For SiSn (Pmma), we search for the biaxial strain in the (001) plane that brings the mean nearest-neighbour distance to 2.545 Å within 0.002 Å. Each run is a PBEsol calculation in Quantum ESPRESSO. We can run the calculation at 0, +1.2, +2.4 and +3.6 %, and at no other setting.

At 0 %, the first calculation gives 2.506 Å.

The result so far is too low, and stretching a crystal usually moves its atoms apart. On that basis the search continues with +1.2 %, which returns 2.518 Å.

A straight line through the last two runs reaches the target at about +3.9 %. The nearest available setting is +3.6 %, which gives 2.544 Å.

This meets the target of 2.545 Å within the tolerance, so no further runs are needed.